### Locating the biaxial strain in the (0001) plane at which InAlN2 (P3m1) reaches a set band gap

The aim is to find the biaxial strain in the (0001) plane at which InAlN2 (P3m1) has a band gap of 0.977 eV, to within 0.005 eV. Calculations use PBEsol in Quantum ESPRESSO 7.5. Calculations can be done at -1.6, -0.8, 0, +0.8 and +1.6 % only, which sets the resolution of the answer.

The first run, at 0 %, gives 0.954 eV.

This is too low, and one run does not show which way to go. A second run at +0.8 % gives 0.978 eV. The result is close enough to 0.977 eV, and no further runs are needed.